The question for Mn2FeSnC (P4/mmm) is at which pressure its net spin moment per atom reaches 0.499 μB, within 0.007 μB. We are answering it with PBE calculations in VASP. For now, the set of settings we can run is limited to 0, 2, 4 and 8 GPa.

The first run, at 0 GPa, gives 0.649 μB.

A value that is too high from the very end of the range narrows things down to one side. Our next run therefore used 4 GPa, and it returned 0.536 μB.

The last step helped but did not reach the target, so we continued to 8 GPa. The result is 0.500 μB.

We are now within the tolerance of the target, so no further runs are needed. In total the search took three runs.